The question is which of 11 crystals that contain chromium has a volume per atom of 10.4 Å³, within 0.5 Å³. I calculated the volume per atom for one candidate at a time, with LDA in VASP.

Each candidate's mean atomic mass is already available. I list them below.

| candidate | structure | mean atomic mass (u) |
|---|---|---|
| KCrF3 | cubic perovskite | 29.62 |
| Cr2AlC | P6_3/mmc | 35.75 |
| CrN | zinc blende | 33.00 |
| CrB | Cmcm | 31.40 |
| CsLiCr2Te2S3 | P3m1 | 66.14 |
| CrO2 | rutile | 28.00 |
| Cr3Co | P6_3/mmc | 53.73 |
| CrB2 | P6/mmm | 24.54 |
| CrBrO | Pmmn | 49.30 |
| CrBr2 | C2/m | 70.60 |
| CrO2 | fluorite | 28.00 |

Earlier results for crystals that contain chromium show that those with a higher mean atomic mass mostly have a larger volume per atom. I used that to choose among the candidates.

I started with CrO2 (rutile), which gives 9.0 Å³. This falls short. CrN has a higher mean atomic mass, 33.00 u, so I tried it next. It gives 9.7 Å³. Joining the last two results with a straight line, the target falls at a mean atomic mass of about 38.00 u. Of the remaining crystals, Cr2AlC is closest, at 35.75 u. It gives 10.5 Å³. This is the one. The search among the crystals stops here.